Finding the right biaxial strain in its plane for a target mean nearest-neighbour distance in MoSeS (single layer)

At which biaxial strain in its plane does the mean nearest-neighbour distance of MoSeS (single layer) come to 2.470 Å, within 0.001 Å? I tried to answer this with SevenNet-0 calculations in SevenNet. I could only run the calculations at -1, 0, +1 and +2 %, so the answer has to come from those settings.

I began with +2 %, which gives 2.478 Å.

So far the value was too high. It is well established that stretching a crystal usually moves its atoms apart, so the next setting to try was +1 %, and it gave 2.470 Å.

Since this is within the tolerance, there was no need for another run.